Which of 10 crystals that contain oxygen reaches a minimum direct gap of 5.12 eV, within 0.20 eV? r2SCAN+D3(BJ) calculations in GPAW test one candidate at a time.

The table gives the known mean atomic mass for every candidate.

\begin{tabular}{lrr}
\hline
candidate & structure & mean atomic mass (u) \\
\hline
CaPbO2 & P-6m2 & 70 \\
ZnBeO2 & P3m1 & 27 \\
ZnO & wurtzite & 41 \\
MgSnO2 & Pm & 44 \\
H2SeO3 & P1 & 21 \\
SnO & Cmce & 67 \\
SbPO4 & P2\_1/m & 36 \\
RbBe2BO3F2 & R32 & 22 \\
GeO2 & rutile & 35 \\
Bi2Se2O & P4/nmm & 118 \\
\hline
\end{tabular}

Earlier results for crystals that contain oxygen show that a higher mean atomic mass mostly goes with a smaller minimum direct gap, which guides the choice.

SnO comes first. Its minimum direct gap is 2.07 eV. The result is too low. Next comes H2SeO3, whose mean atomic mass is lower (21 u). It gives 5.08 eV. With this result the search has found its crystal, after two runs.